Calculations with PBEsol in FLEUR MaX-R8.1 were performed for one candidate at a time, in order to identify among 8 crystals of space group R-3c one whose band gap is 4.1 eV, within 0.2 eV. Before the present calculations, all structures had been relaxed using r2SCAN. The mean atomic mass of each candidate is already known and is listed below.

```
candidate  mean atomic mass (u)
YAlO3                        33
Zr3C                         71
Al5W                         53
LaInO3                       60
LiTaO3                       47
Hf3N2                       113
Zr3O                         72
TaAgO3                       67
```

Among crystals of space group R-3c, a higher mean atomic mass has been found in earlier results to go mostly with a smaller band gap, and the choice of candidates was guided accordingly.

For Hf3N2, the first candidate, the calculation gave 0.0 eV.

Too low a result led to the choice of a crystal with a lower mean atomic mass, namely Al5W (53 u), which yielded 0.0 eV.

As the value fell short of the target, YAlO3, whose mean atomic mass is lower at 33 u, was calculated next and gave 5.0 eV.

By a linear estimate from the two latest results, the target corresponds to a mean atomic mass of about 37 u. The closest remaining candidate, LiTaO3 at 47 u, yielded 3.3 eV.

The search for a crystal with a target of 4.1 eV ended without success. It was inferred from the results and from the guiding rule that the mean atomic mass of such a crystal should lie between 33 u and 47 u. No untried candidate was available in this range, and the closest result recorded was LiTaO3's, at 3.3 eV.